Among 17 crystals that contain cadmium, I searched for one whose formation energy equals −0.9308 eV/atom to within 0.0500 eV/atom, using r2SCAN calculations in GPAW 26.7.0, one candidate at a time. The following table lists the mean atomic mass of each candidate, which was known before the search.

```
candidate	structure	mean atomic mass (u)
MnCdS2	Cm	58
CaCdGe	P-62m	75
Cd4Ag5	I4/mmm	110
MgCd2TeSe2	Cmc2_1	89
Mg2ZnCdTe4	Cm	92
ZnCdSe2	P3m1	84
K4CdSb2	R-3m	73
CdCl2	Pnnm	61
Cd2Pb6Se5S3	Pm	122
Mn2CdO4	I4_1/a	41
LiLaCdAs2	Pmmm	82
Cd2Ge2TeS3	Pmmm	74
Cd3As2	P4_2/nmc	97
ZnCd5Se4S2	R3	84
CdHg2Te3	P3m1	149
Cd2Hg3Te4Se	C2	142
ZnCd3Se4	P2_1	90
```

In earlier results for crystals that contain cadmium, the ones whose mean atomic mass is higher mostly have a formation energy that is higher. This trend, which I apply only within crystals that contain cadmium, guided the choice.

The formation energy of LiLaCdAs2, the first candidate, is −0.8649 eV/atom. To bring the result down, I turned to CaCdGe, which has a lower mean atomic mass of 75 u. Its result is −0.5652 eV/atom. Against the rule of thumb, CaCdGe moved the result away from the target. The mean atomic mass evidently does not determine the outcome alone, and the search continued. Since the result exceeds the target, the next candidate has a lower mean atomic mass. I took MnCdS2 (58 u) and obtained −0.9586 eV/atom. The search therefore ends here, with this crystal as the one sought.